Here we search for the biaxial strain in the (001) plane that brings the mean nearest-neighbour distance of SrSiGePbO6 (Pmmm) to 2.012 Å, to within 0.002 Å. Each trial is a calculation with PBEsol in VASP. Only -1.5, 0, +1.5 and +3 % are available as settings for the runs, and any answer must be chosen from among them.

At 0 %, the starting point of the search, the result is 2.002 Å.

With a value that is too low, we can use what physics tells us to pick the next setting. In this case stretching a crystal usually moves its atoms apart, which points toward +1.5 %, and that setting gives 2.012 Å.

The result lies within the tolerance, which means the search is finished. Reaching 2.012 Å took two runs.